Among 9 crystals of the Cu3Au type, we search for one whose net spin moment per atom is 1.64 μB within 0.04 μB. The candidates are calculated one by one with WC, using FLEUR. We took the structures as relaxed with PBEsol and did not relax them again. For each candidate, the density of states near the Fermi level from earlier calculations is listed here.

```
candidate  DOS within 0.2 eV of the Fermi level (states/eV per atom)
Fe3Si                                                           0.93
Fe3Ge                                                           0.76
FeNi3                                                           0.74
AlFe3                                                           0.66
TiCo3                                                           1.40
Ni3Pt                                                           1.62
Ni3Au                                                           1.66
Fe3Sn                                                           0.86
GdIr3                                                           1.02
```

In crystals of the Cu3Au type, as earlier results show, the net spin moment per atom mostly decreases as the density of states near the Fermi level becomes higher. This served as our guide in the search.

1. First we calculate Ni3Pt and obtain 0.58 μB.
2. The result is below the target. We therefore pick Fe3Sn, whose density of states near the Fermi level is lower at 0.86 states/eV per atom, and obtain 1.61 μB.

Since this crystal meets the target, we stop here.